### Finding the pressure that gives AlBN2 (P3m1) the wanted lattice parameter c

Task: find the pressure at which the lattice parameter c of AlBN2 (P3m1) reaches 4.661 Å, within 0.002 Å. We answer this with PET-OMat-S calculations in UPET 0.3.1. Pick the setting from this list: 0, 2, 4 and 8 GPa. Other values cannot be run.

At 0 GPa, the first run gives 4.680 Å. So far the result is too high. We use a known fact here: pressure usually shortens the lattice parameters. This points to 4 GPa, which gives 4.661 Å. This is close enough to 4.661 Å. We stop after two runs.